Films that contain gallium screened for ionisation energy

Goal: find, among 17 films that contain gallium, a crystal whose ionisation energy is within 0.060 eV of 5.876 eV. The ionisation energy of each candidate is calculated separately with PBE in VASP 6.6.1.

Values of mean nearest-neighbour distance from earlier calculations are available for all candidates and are shown in the following table.

| candidate | crystal structure | film | mean nearest-neighbour distance (Å) |
|---|---|---|---|
| AlGaSbAs(010) | Cm | 8.4 Å | 2.5187 |
| Ga2AsP(100) | C2/m | 19.7 Å | 2.3913 |
| AlGaInP3(010) | Imm2 | 4.0 Å | 2.3455 |
| Al4GaN5(10-10) | – | 14 Å, Ga at the surface | 1.8731 |
| Al3Ga2As5(100) | Imm2 | 6.1 Å | 2.4701 |
| Ga2O3(10-11) | R-3c | 8.4 Å | 1.8670 |
| GaInSbAs(010) | Pmm2 | 15.4 Å | 2.6424 |
| GaIn2AsP2(100) | Imm2 | 6.2 Å | 2.4612 |
| Ga3SbP2(010) | Imm2 | 12.2 Å | 2.4264 |
| GaN(10-10) | wurtzite | 5.6 Å | 1.8595 |
| GaP(110) | – | 12 Å, P at the surface | 2.3621 |
| YAlGaN3(100) | P2_1 | 5.1 Å | 1.9143 |
| Al4GaSbAs4(11-20) | R3m | 6.2 Å | 2.4925 |
| Ga3B2SbAs4(11-20) | R3m | 3.9 Å | 2.2364 |
| Al2Ga2AsP3(010) | Cm | 5.9 Å | 2.3645 |
| GaInTe2(11-20) | R-3m | 8.6 Å | 2.8998 |
| Ga6As5P(010) | Cm | 18.2 Å | 2.4389 |

Earlier results for films that contain gallium show that those with a larger mean nearest-neighbour distance mostly have a lower ionisation energy. This guides the choice of candidates.

We start with Ga2O3(10-11): 7.336 eV. Above target, so the search moves to Ga2AsP(100), with a larger mean nearest-neighbour distance (2.3913 Å), and obtains 4.494 eV. A straight line through the last two results puts the target at a mean nearest-neighbour distance of about 2.1363 Å. Of the remaining crystals, Ga3B2SbAs4(11-20) comes nearest (2.2364 Å) and gives 5.256 eV. Too low. Next is YAlGaN3(100), whose mean nearest-neighbour distance is smaller at 1.9143 Å. Result: 3.481 eV. The result for YAlGaN3(100) departs from the expected trend, which shows that the mean nearest-neighbour distance is only a rough guide. The search proceeds. Since the value is below the target, the next candidate has a smaller mean nearest-neighbour distance: Al4GaN5(10-10) at 1.8731 Å, giving 5.867 eV. This crystal fits the requirement within the tolerance, which completes the search after five runs.